The question is which of 9 crystals of space group I4/mcm reaches a mean nearest-neighbour distance of 2.499 Å, within 0.040 Å. I compute the candidates one by one with SevenNet-0 in SevenNet. For all candidates, the mean atomic mass is known in advance:

```
candidate  mean atomic mass (u)
Hf2Ge                       143
Ta2Be                       124
CaTiO3                       27
InTe                        121
Cs3MgBr5                     91
CaRuO3                       38
CuAu2                       152
GaInO3                       47
SrTiO3                       37
```

I chose candidates with this in mind: among crystals of space group I4/mcm, earlier results show that the mean nearest-neighbour distance is mostly larger where the mean atomic mass is higher.

My first calculation is for Hf2Ge and gives 2.775 Å.

To bring the value down, I pick Ta2Be, with a lower mean atomic mass (124 u), and get 2.523 Å.

It matches the target of 2.499 Å, so the search ends with this crystal.